# Screening crystals of three elements for a target effective electron mass

The candidates are 10 crystals of three elements. The goal is an effective electron mass of 0.388 mₑ, within 0.009 mₑ. Each candidate is calculated separately with revPBE+D3(BJ) in CP2K. The crystal structures were relaxed beforehand with PBEsol.

The following table lists the minimum direct gap of each candidate. These values come from earlier calculations.

```
candidate  structure  minimum direct gap (eV)
Si3Ge3N8          R3                     3.20
Al4Sb3As       P-43m                     1.01
SrGa2As2      P2_1/c                     1.28
MgSiO3          C2/m                     4.54
SiGeO4        I4_1md                     2.94
Al3Sb2P        I-4m2                     0.92
LaLuO3          R-3c                     4.02
NaInO2          R-3m                     2.25
GaInN2            Cm                     0.57
Mg3H2Cl4      I4/mmm                     3.87
```

For crystals of three elements, earlier results show a trend. Where the minimum direct gap is larger, the effective electron mass is mostly larger. The choice of candidates follows this trend.

Al4Sb3As is calculated first. It gives 0.174 mₑ. Since the value is too low, the next crystal needs a larger minimum direct gap. SiGeO4 has a minimum direct gap of 2.94 eV. Its calculated value is 0.335 mₑ. A linear estimate from the last two results points to a minimum direct gap of about 3.58 eV. The closest remaining candidate is Mg3H2Cl4, with 3.87 eV. Its result is 0.382 mₑ. The target of 0.388 mₑ is met by Mg3H2Cl4, with 0.382 mₑ.